Finding the thickness of a film with (010) faces that gives Ni2Pd3PtSi3 (Amm2) a chosen density of states near the Fermi level

I want to find the thickness of a film with (010) faces at which Ni2Pd3PtSi3 (Amm2) has a density of states near the Fermi level of 0.296 states/eV per atom, within 0.005 states/eV per atom. For this I use PBEsol in VASP. Keep in mind that the only settings I am able to compute are 5.3, 10.6, 15.9 and 21.2 Å.

At 5.3 Å I obtain 0.368 states/eV per atom. My first run used a setting at one end of the range, and the value came out too high. That leaves settings on one side only, so I try 10.6 Å next, which gives 0.317 states/eV per atom. The value moved towards the target without reaching it, so I go further, to 15.9 Å. It gives 0.296 states/eV per atom. That meets the target 0.296 states/eV per atom within the tolerance, and I stop.